## LuMg (CsCl type): setting the density of states near the Fermi level by changing the share of Lu replaced by Sc

The target is a density of states near the Fermi level of 1.017 states/eV per atom for LuMg (CsCl type), with a tolerance of 0.008 states/eV per atom. The share of Lu replaced by Sc is varied, and each setting is calculated with PBEsol in GPAW. Only the values 0, 33.3, 66.7 and 100 % can be sampled in the calculations.

We start at 100 %. The result is 1.111 states/eV per atom.

Run one used the outermost setting, and the value came out too high. The remaining settings are all on one side. The search moved to 66.7 %. This run gave 1.064 states/eV per atom.

The last two runs, joined by a straight line, point to about 33 %. At 33.3 %, the nearest available setting, the result is 1.014 states/eV per atom.

This is within the tolerance of the target. The search ends here.